**Crystals of three elements screened for a target minimum direct gap**

Among 9 crystals of three elements, one is sought with a minimum direct gap of 0.434 eV, within 0.070 eV. Since each minimum direct gap must be calculated with WC+SOC in GPAW 26.7.0, the candidates are taken one by one. The geometries entering these calculations come from an earlier relaxation with PBE.

The mean atomic mass is already known for each candidate and is listed below.

| candidate | structure | mean atomic mass (u) |
|---|---|---|
| LiCuCl2 | P3m1 | 35.3 |
| Al2AsP | P3m1 | 40.0 |
| LiAuCl2 | P3m1 | 68.7 |
| RbZnF3 | cubic perovskite | 41.6 |
| Ga2AsP | P3m1 | 61.3 |
| Cd4SeS3 | P3m1 | 78.1 |
| Ga2InP3 | P6_3mc | 57.9 |
| Ga2AsP | R3m | 61.3 |
| LiAgCl2 | P3m1 | 46.4 |

Earlier results for crystals of three elements show that those with a higher mean atomic mass mostly have a smaller minimum direct gap. This guides the choice of the next candidate. The search opens with LiCuCl2. Its minimum direct gap is 1.272 eV. Since the value lies above the target, LiAgCl2 follows, with its higher mean atomic mass of 46.4 u. It yields 2.180 eV. Against expectation, the result for LiAgCl2 is further from the target than before. Other factors besides the mean atomic mass must play a role. We continue. Since the value lies above the target, LiAuCl2 follows, with its higher mean atomic mass of 68.7 u. It yields 0.954 eV. Too high. We move to a higher mean atomic mass and take Cd4SeS3, whose mean atomic mass is 78.1 u. The result is 0.476 eV. With this value the target of 0.434 eV is met within the tolerance, and this crystal is taken as the one sought.